We have 10 crystals of space group P3m1. We want one whose density is 9.7 g/cm³, give or take 0.2 g/cm³. Candidates are calculated one by one with PBE in Quantum ESPRESSO.

The mean atomic mass is already known for every candidate. It is listed below.

| candidate | mean atomic mass (u) |
|---|---|
| LaSc2AlO6 | 35.2 |
| InCoAgPd | 97.0 |
| La2YAlO6 | 49.0 |
| ScAlInN3 | 38.1 |
| ScAl3B2N6 | 19.3 |
| Zr2Nb6C3N5 | 52.9 |
| TaWMo | 153.6 |
| Mg3Cd3Se2S4 | 58.0 |
| AlGa5In2N8 | 44.8 |
| NbWCO | 76.2 |

In crystals of space group P3m1, mean atomic mass and density mostly move together. Those with a higher mean atomic mass tend to have a higher density. We choose with this in mind.

1. First up is Zr2Nb6C3N5, with a result of 7.5 g/cm³.
2. That is too low. So we pick a crystal with a higher mean atomic mass: Mg3Cd3Se2S4, whose mean atomic mass is 58.0 u. It gives 3.7 g/cm³.
3. Against the rule of thumb, Mg3Cd3Se2S4 takes us further from the target. The mean atomic mass is clearly not the only factor. We keep going. A higher mean atomic mass should bring the value up. So we try InCoAgPd, at 97.0 u. The result is 9.7 g/cm³.

That matches 9.7 g/cm³. The search ends after three runs.